Among 10 crystals that contain zirconium, a crystal with a density of 6.664 g/cm³ ± 0.100 g/cm³ is sought. Candidates are calculated one after another using VASP 6.6.1 at the LAK level. The mean atomic mass is known for all candidates, as shown in the table.

```
candidate                  mean atomic mass (u)
SrZrO3 (cubic perovskite)                    45
ZrHf3N4 (Pm-3m)                              85
ZrC (rock salt)                              52
Zr4BN3 (Pm-3m)                               52
Zr3GeSn2 (Cm)                                97
ZrTiPb2O6 (P4mm)                             65
ZrTi2Pb3O9 (Pmm2)                            64
ZrTi6N7 (R-3m)                               34
KYZr2O6 (Amm2)                               41
NaLaZr2O6 (P4/mmm)                           44
```

In earlier results for crystals that contain zirconium, the mean atomic mass and the density mostly rise together: a higher mean atomic mass goes with a higher density. This trend is used in selecting the next candidate.

ZrTiPb2O6 was calculated first and yielded 7.602 g/cm³. To bring the value down, the search moved to a lower mean atomic mass: Zr4BN3, with 52 u, gave 6.691 g/cm³. The target of 6.664 g/cm³ is thereby met within the tolerance, and this crystal is identified as the one sought.